Which biaxial strain in the (0001) plane gives In2AsP (R3m) a density of 5.018 g/cm³, within 0.020 g/cm³? Runs with PET-OMAD-S in UPET 0.3.1 settle the question. Calculations are available only at the following settings: -2.4, -1.2, 0, +1.2 and +2.4 %.

At 0 %, the first run yields 5.200 g/cm³. The value so far is too high. Since stretching a crystal usually lowers its density, the next run uses +2.4 %, which gives 5.026 g/cm³. This is within the tolerance, which ends the search after two runs.